At what share of Sb replaced by P does the heat capacity at 300 K of GaSb (zinc blende) come to 23.55 J/(K·mol of atoms), within a tolerance of 0.10 J/(K·mol of atoms)? This is settled by calculations at the PBEsol level in VASP. Calculations are, however, available only at 0, 25, 50, 75 and 100 %, so the answer must be drawn from these settings alone.

We begin at 75 %, which gives 22.56 J/(K·mol of atoms).

To learn how the value responds, a second calculation is carried out at 50 %, the first having come out too low. It yields 23.09 J/(K·mol of atoms).

On a linear estimate, the target should be met at approximately 28 %. The closest setting on offer is 25 %, and there the result is 23.53 J/(K·mol of atoms).

As this is within the tolerance of the target, the search is complete, having required three runs in all.